This search looks for a crystal with a minimum direct gap of 1.71 eV, within 0.06 eV, among 13 sheets that contain molybdenum. Each candidate in turn gets a PBE+D3(BJ) calculation in VASP.

Earlier calculations give the mean nearest-neighbour distance of each candidate, as listed below.

| candidate | form | mean nearest-neighbour distance (Å) |
|---|---|---|
| WMo2Se2S4 | single layer | 2.4286 |
| MoTeS | 3 layers | 2.5017 |
| W3MoS8 | single layer | 2.4077 |
| MoAsBr | single layer | 2.5844 |
| W2Mo2Te3S5 | single layer | 2.4766 |
| WMoTeS3 | 2 layers | 2.4508 |
| Mo2TeSe3 | single layer | 2.5613 |
| W2MoTeS5 | single layer | 2.4370 |
| WMoSe4 | 3 layers | 2.5321 |
| MoS2 | single layer | 2.4019 |
| TaNbMo2O11 | 2 layers | 1.8126 |
| ZrMo2O8 | 2 layers | 1.7908 |
| WMoSe3S | single layer | 2.4705 |

For sheets that contain molybdenum, earlier results indicate that the mean nearest-neighbour distance and the minimum direct gap mostly move in opposite directions. The search therefore picks candidates by their mean nearest-neighbour distance.

First, we calculate TaNbMo2O11 and obtain 2.35 eV.

The result lies above the target. We move to a larger mean nearest-neighbour distance and take MoS2 (2.4019 Å), which yields 1.79 eV.

From a straight line through the two latest points, the target lies at a mean nearest-neighbour distance of about 2.4861 Å. Among the rest, W2Mo2Te3S5 with 2.4766 Å is closest. It returns 1.56 eV.

The last two results suggest, by a linear estimate, a mean nearest-neighbour distance of about 2.4279 Å, so the next candidate is WMo2Se2S4 (2.4286 Å). Its result is 1.72 eV.

After four runs, WMo2Se2S4 reaches 1.72 eV and so meets the target of 1.71 eV.